Among 9 crystals of space group P2_1/m, one is sought whose density of states near the Fermi level equals 0.651 states/eV per atom within 0.007 states/eV per atom. The candidates are calculated one after the other with PBE in VASP. Prior to the calculations, each crystal structure had been relaxed with PBEsol. Already known for all candidates is the mean atomic mass, listed in the table below.

| candidate | mean atomic mass (u) |
|---|---|
| NiPdSiGe | 66 |
| HfNiSiGe | 84 |
| FeCoB2 | 34 |
| Pt2SiGe | 123 |
| Pd2SiGe | 78 |
| ZrTiSiGe | 60 |
| CuAu2Sn | 144 |
| TiPdSi2 | 53 |
| Ni2SiGe | 55 |

Among crystals of space group P2_1/m, the density of states near the Fermi level has in earlier results mostly fallen as the mean atomic mass rises, and the search is guided accordingly.

1. The first crystal calculated is TiPdSi2, with a result of 0.332 states/eV per atom.
2. The result lies below the target. The next choice is therefore FeCoB2, whose mean atomic mass of 34 u is lower. Its result is 0.647 states/eV per atom.

This crystal is therefore the one sought, and the search ends.